Using r2SCAN in VASP, we look for the biaxial strain in the (010) plane that brings the volume per atom of Pd4Si3Ge (Pm) to 14.91 Å³, within 0.02 Å³. Runs are available at -3, -2, -1 and 0 % and at no other setting, so the answer must be one of these.

Our first setting is 0 %. It gives 15.14 Å³. The last value is too high, and stretching a crystal usually gives it more volume. So we step to -1 %, where the calculation returns 15.03 Å³. A linear estimate from the last two runs points to about -2.1 %. We run at -2 %, the closest setting we have, and get 14.92 Å³. That value lies close enough to the target, 14.91 Å³, and we stop after three runs.